Which of 11 crystals that contain nitrogen has a band gap of 0.4 eV, within 0.1 eV? The band gap is computed one candidate at a time with r2SCAN in the unnamed code. The structures were relaxed with PBE beforehand.

Each candidate's mean atomic mass is known in advance:

| candidate | structure | mean atomic mass (u) |
|---|---|---|
| HfTiCN | R3m | 63.1 |
| ZrSi4GeN8 | Pm | 27.7 |
| Si5PbN8 | Pm | 32.8 |
| VMoN2 | P6_3/mmc | 43.7 |
| TaW2MoN4 | P3m1 | 87.6 |
| GaIn3N4 | Cm | 58.8 |
| Fe7NiN2 | P4/mmm | 47.8 |
| MgZnSi2N4 | P2_1 | 25.2 |
| GaInN2 | R3m | 53.1 |
| Zr3HfNb2C3N3 | P31m | 59.7 |
| Y2AlGa2InN6 | P1 | 45.3 |

Going by past results for crystals that contain nitrogen, those with a higher mean atomic mass mostly show a smaller band gap, and the candidate is chosen accordingly.

ZrSi4GeN8 goes first and gives a band gap of 3.1 eV. Since the value is too high, the next candidate is Zr3HfNb2C3N3, whose mean atomic mass is higher (59.7 u). Result: 0.0 eV. A straight line through the last two results puts the target at a mean atomic mass of about 55.6 u. Closest among those left is GaInN2 (53.1 u), which gives 0.4 eV. That is the one, so no further candidates need to be checked.